**Tuning the band gap of GeO2 (P3_121) by thickness of a film with (0001) faces**

At what thickness of a film with (0001) faces does the band gap of GeO2 (P3_121) reach 3.117 eV, within 0.030 eV? Calculations with LDA in Quantum ESPRESSO were used to find out. Bear in mind that we can only look at 5.6, 7.5, 9.4 and 11.2 Å, since those are the settings for which runs can be done here.

A first calculation at 5.6 Å yields 2.160 eV. The first run sat at one end of the available settings and its value came out too low. That leaves only the settings on one side, so the next run uses 7.5 Å, which gives 2.929 eV.

The direction was right, but the step fell short. The next run, at 11.2 Å, gives 3.098 eV. The search is finished: the result lies within the tolerance, reached in three runs.

The table below lists every run described above, in the order in which they were made.

```
thickness (Å)  band gap (eV)
5.6                    2.160
7.5                    2.929
11.2                   3.098
```